The task: find one of 8 crystals of space group I-42d whose band gap is 0.901 eV, within 0.100 eV. We calculate candidates one by one with LDA in FLEUR. PBE provides the relaxed structures. The calculations here start from them.

The mean atomic mass of every candidate is already known. The table lists it.

```
candidate  mean atomic mass (u)
AlCuS2                     38.7
GaAgTe2                   108.2
MgSiN2                     20.1
SiO2                       20.0
AlAgTe2                    97.5
AlAgSe2                    73.2
InCuSe2                    84.1
AlAgS2                     49.7
```

We draw on earlier results for crystals of space group I-42d. In these, a higher mean atomic mass mostly means a smaller band gap. That steers the choice.

First we calculate MgSiN2. We get 3.345 eV.

The result lies above the target. The next candidate needs a higher mean atomic mass. We take AlAgSe2 (73.2 u) and get 0.869 eV.

This crystal meets the target. No further calculation is needed.